**The band gap of crystals that contain oxygen and the choice of one crystal to match a target**

Out of 8 crystals that contain oxygen, the aim was to find one with a band gap of 2.62 eV, allowing 0.10 eV. Candidates were calculated one after another with optB88-vdW+U in VASP 6.6.1. The structures used here had first been relaxed with a different method, PBE. For every candidate, the mean atomic mass had been known beforehand. The table below gave it.

```
candidate           mean atomic mass (u)
MgO (rock salt)                       20
Sr2ZrTiO6 (P4/mmm)                    41
HfTiNbO6 (Imm2)                       46
NbO2 (rutile)                         42
TaO2 (rutile)                         71
VO2 (rutile)                          28
Ce2ZrCoO6 (Fm-3m)                     53
HfNbSnO6 (Imm2)                       54
```

The choice was guided by earlier results for crystals that contain oxygen: among them, a higher mean atomic mass mostly came with a smaller band gap.

The first candidate was NbO2, whose band gap came out as 0.00 eV. The last value fell short of the target, so MgO, with its lower mean atomic mass of 20 u, was calculated next, giving 4.64 eV. Drawing a straight line through the last two results, we estimated that the target lay at a mean atomic mass of about 30 u. The closest remaining candidate was VO2 (28 u), which gave 0.00 eV. After three runs, the search was stopped. The results gathered and the guiding rule placed the mean atomic mass of the wanted crystal between 20 u and 28 u, but no remaining candidate had a value there. Of the crystals computed, MgO came closest, with 4.64 eV.